At what share of Sn replaced by C does the mean nearest-neighbour distance of Si3Sn (P-4m2) reach 2.15 Å, within 0.02 Å? We answer this with PET-OMAD-S calculations in UPET. The calculations can be done at 0, 25, 50, 75 and 100 %. No other settings are available.

The first run, at 0 %, gives 2.43 Å.

The first run sat at one end of the settings, and the value was too high. There is nowhere to go but the other way. So the next run uses 50 %, which gives 2.15 Å.

That falls within the tolerance. We are done after two runs.